The pressure is varied for NiSb (NiAs type). The aim is a lattice parameter a of 3.803 Å, with a tolerance of 0.008 Å. UPET computes each run with PET-OMat-S. Only the following settings can be computed: 0, 5, 10, 15 and 20 GPa.

At 0 GPa, the first run yields 3.957 Å.

The value so far is too high. We know that pressure usually shortens the lattice parameters. The next setting is therefore 5 GPa. It gives 3.905 Å.

A linear estimate puts the target at about 14.8 GPa. The closest setting we can use is 15 GPa. This yields 3.831 Å.

Draw a straight line through the last two points. It meets the target near 18.8 GPa. At 20 GPa, the closest setting, we get 3.800 Å.

This is close enough. The search is complete after four runs.